Calculations with r2SCAN, carried out in the unnamed code, are used to find the biaxial strain in the (001) plane at which Ba2TiSnO6 (P4/mmm) has a volume per atom of 13.135 Å³, to within 0.030 Å³. At settings other than -1.6, -0.8, 0, +0.8 and +1.6 %, no runs could be done.

The search begins at 0 %, where the result is 13.415 Å³. It is known that stretching a crystal usually gives it more volume. With the current value too high, the search therefore moves to −1.6 %, where the result is 13.141 Å³. The deviation from the target is now within the tolerance, and the search is concluded.